Which of 12 crystals that contain selenium has a minimum direct gap of 0.332 eV, within 0.050 eV? Candidates are calculated one at a time with PBEsol in GPAW. For all candidates, the mean atomic mass is known in advance, as listed below.

```
candidate          mean atomic mass (u)
MgPbSeS (R3m)                     85.63
Ge4Sn2Te3Se3 (Cm)                 95.64
Pt8SeS7 (P1)                     116.50
Ge4SnTe3Se2 (Cm)                  95.00
Cd7HgSe8 (Cm)                    101.20
Pb6TeSe2S3 (C2/m)                135.41
Sr3GeSe4 (Pm-3m)                  81.42
GePbSeS3 (P1)                     75.83
MgZnSe2 (P3m1)                    61.91
K6SeS2 (I4/mmm)                   41.96
CsKCdSe2 (P-4m2)                  88.47
CuSbSeO (R3m)                     70.07
```

Among crystals that contain selenium, a higher mean atomic mass mostly goes with a smaller minimum direct gap. This is known from earlier results. We use it to choose the next candidate. The first candidate is Pb6TeSe2S3, with a minimum direct gap of 0.187 eV. Since the value is too low, Pt8SeS7 is taken next for its lower mean atomic mass of 116.50 u. The result is 0.278 eV. From a straight line through the last two results, the target lies at a mean atomic mass of about 105.28 u. The next candidate is Cd7HgSe8, with 101.20 u. Its result is 0.325 eV. This crystal is the one that was sought. Its value matches the target of 0.332 eV within the tolerance.